Among 11 crystals of space group P3m1, the search looks for one with a maximum zone-centre phonon frequency without LO shift of 290.5 cm⁻¹, within 20.0 cm⁻¹. Each candidate is calculated separately with MACE-MPA-0+D3(BJ) in MACE 0.3.16. Earlier calculations provide the mean nearest-neighbour distance for the candidates as follows.

\begin{tabular}{lr}
\hline
candidate & mean nearest-neighbour distance (Å) \\
\hline
HfSnSe2S2 & 2.601 \\
BaGeCO & 2.117 \\
ZrSiC2 & 2.000 \\
AlAgO2 & 1.991 \\
Mg3Zn2CdS6 & 2.392 \\
In8Te3Se3S2 & 2.698 \\
Ga8Te3Se3S2 & 2.471 \\
YGa2N3 & 2.005 \\
In2Se2S & 2.665 \\
K2NaNb3Se9 & 2.641 \\
Al8Te3Se3S2 & 2.487 \\
\hline
\end{tabular}

Among crystals of space group P3m1, a larger mean nearest-neighbour distance mostly goes with a lower maximum zone-centre phonon frequency without LO shift, according to earlier results. This guides the choice of candidates.

The search starts with AlAgO2, which gives 648.8 cm⁻¹. With the value too high, HfSnSe2S2 follows, with a larger mean nearest-neighbour distance of 2.601 Å. It yields 316.9 cm⁻¹. From the last two results, a linear estimate puts the target at about 2.650 Å in mean nearest-neighbour distance. Among those left, K2NaNb3Se9 is nearest at 2.641 Å, and its result is 279.3 cm⁻¹. This crystal is the one that was looked for, and the search ends after three runs.